We look for the biaxial strain in the (001) plane that gives PbTiO3 (P4mm) a mean nearest-neighbour distance of 2.020 Å, to within 0.001 Å. Each run is a PBEsol calculation in VASP. Each run must use one of the listed settings. These are 0, +1, +2 and +3 %.

The search begins at 0 %, with a result of 1.999 Å. Here the result is too low. It is known that stretching a crystal usually moves its atoms apart. Following this, we try +1 %. It yields 2.010 Å. A straight line through the last two runs reaches the target near +1.9 %. The closest available setting is +2 %. It gives 2.020 Å. Close enough. The target of 2.020 Å is reached, and the search ends after three runs.